The defect formation energy of tellurium vacancies and how to select by it

The task is to pick from 8 tellurium vacancies the one whose defect formation energy comes within 0.040 eV of 2.303 eV. Calculations with r2SCAN in GPAW 26.7.0 are run for one candidate at a time. For each candidate, the maximum shift of a host atom has been calculated before, and we gather these values in the table below.

\begin{tabular}{lrrr}
\hline
candidate & crystal structure & defect & max. shift of a host atom (Å) \\
\hline
GeTe & R3m & Te vacancy, cell of 31 atoms & 0.80 \\
WTeSe & – & Te vacancy, sheet, cell of 35 atoms & 0.23 \\
Ge4SnTe3Se2 & Cm & Te vacancy (site 1 of 3), cell of 29 atoms & 1.14 \\
Nb3Te4 & P6\_3/m & Te vacancy (6-fold site), cell of 27 atoms & 0.08 \\
Ga2Te5 & I4/m & Te vacancy (3-fold site), cell of 27 atoms & 0.42 \\
KInTe2 & I4/mcm & Te vacancy, cell of 31 atoms & 0.37 \\
K2Te & antifluorite & Te vacancy, cell of 23 atoms & 0.03 \\
GeSb2Te2Se2 & – & Te vacancy (3-fold site), sheet, cell of 27 atoms & 0.41 \\
\hline
\end{tabular}

The search is guided by a trend seen in earlier results for tellurium vacancies. In these, the ones with a larger maximum shift of a host atom mostly have a higher defect formation energy as well.

For the Te vacancy in Nb3Te4, our first candidate, the result is 1.903 eV. We are below the target and therefore move to a larger maximum shift of a host atom. For the Te vacancy in KInTe2, at 0.37 Å, we find 2.224 eV. A straight line through the last two results puts the target at a maximum shift of a host atom of about 0.44 Å. Of the candidates left, the Te vacancy in Ga2Te5 comes nearest with 0.42 Å, and it gives 2.239 eV. Since the result is too low, we choose the Te vacancy in GeTe, whose maximum shift of a host atom of 0.80 Å is larger. The calculation gives 2.399 eV. Having completed four runs, we can state the outcome of the exercise. The rule of the search, read against the results obtained, requires a maximum shift of a host atom between 0.42 Å and 0.80 Å if the crystal is to reach 2.303 eV. Since none of the remaining candidates has a maximum shift of a host atom in that range, the search stops here without a match, the nearest result being 2.239 eV for the Te vacancy in Ga2Te5.